Aim of these runs: find the biaxial strain in the (001) plane at which the volume per atom of Ga2InSbN2 (Imm2) comes to 17.415 Å³ within 0.040 Å³. Method: PBEsol, program: VASP 6.6.1. I can only run the calculations at -2, -1, 0, +1 and +2 %.

First run at -2 %: 16.589 Å³.
Stretching a crystal usually gives it more volume. With the current value too low, that points me to 0 %, and the run there gives 17.003 Å³.
The linear estimate from the last two runs is about +2.0 %. Nearest setting available: +2 %. Result: 17.407 Å³.
Close enough to 17.415 Å³. I stop the search after three runs.